Which of 12 crystals of space group Cm has a minimum direct gap of 2.970 eV, within 0.100 eV? This is found by calculations with PBE+D3(BJ) in GPAW, one candidate at a time. For each candidate, mean nearest-neighbour distance has already been calculated. The results are given in the table.

| candidate | mean nearest-neighbour distance (Å) |
|---|---|
| VInN2Cl2 | 2.07 |
| ZrHfSe2S2 | 2.58 |
| WMoO4 | 2.03 |
| AsPN2F4 | 1.64 |
| Bi2I3Br3 | 2.96 |
| Mo3TeSe4S | 2.50 |
| SiGeP2 | 2.31 |
| Ga5InTe5Se | 2.58 |
| AsPN2Cl4 | 1.87 |
| BiSbSe3 | 2.72 |
| GaCuBr2Cl2 | 2.42 |
| ZrSnSe3S | 2.63 |

It has been found for crystals of space group Cm that, where the mean nearest-neighbour distance is larger, the minimum direct gap is mostly smaller. This guides the search.

The search begins with BiSbSe3. It gives 0.244 eV. This is too low. So a crystal with a smaller mean nearest-neighbour distance is taken next: AsPN2Cl4, with 1.87 Å. It gives 2.991 eV. This crystal is accordingly the one looked for, and no further crystals are examined.